Matching a desired minimum direct gap within crystals of three elements

The aim is to identify, from 13 crystals of three elements, a crystal whose minimum direct gap equals 3.998 eV with a tolerance of 0.200 eV. Candidates are calculated one after another with PBEsol in VASP. Prior to these calculations, all structures were relaxed using PBE. The table below lists the previously known mean atomic mass of each candidate.

| candidate | mean atomic mass (u) |
|---|---|
| HgPbS2 (P3m1) | 118.0 |
| GeC2O6 (C2) | 21.4 |
| Si2SnC3 (Cm) | 35.2 |
| Al3Ga3Fe2 (P2/m) | 50.2 |
| TlAgTe (Pnma) | 146.6 |
| Li3SnC2 (Imm2) | 27.3 |
| Lu2Si2O7 (C2/m) | 47.1 |
| Ag2SiO3 (Cmcm) | 48.6 |
| Si2CO6 (C222) | 18.2 |
| Y2Si2O7 (C2/m) | 31.5 |
| MgSn7O8 (R3m) | 61.5 |
| AuBS2 (I-42d) | 68.0 |
| SnSiO4 (I4_1/amd) | 35.1 |

In the case of crystals of three elements, earlier work shows that a higher mean atomic mass is largely associated with a smaller minimum direct gap, and the search is steered accordingly. The initial calculation, for Lu2Si2O7, returns a minimum direct gap of 4.582 eV. As this exceeds the target, a crystal with a higher mean atomic mass is chosen next: MgSn7O8, with 61.5 u, which gives 0.430 eV. A linear estimate based on the two latest results gives a mean atomic mass of about 49.1 u. The closest remaining crystal, Ag2SiO3 (48.6 u), yields 0.966 eV. On the basis of the results obtained and the rule guiding the search, the sought crystal is expected to have a mean atomic mass between 47.1 u and 48.6 u. None of the remaining untested candidates falls within this interval, and the search therefore ends without a match after three runs. The closest result was obtained for Lu2Si2O7, at 4.582 eV.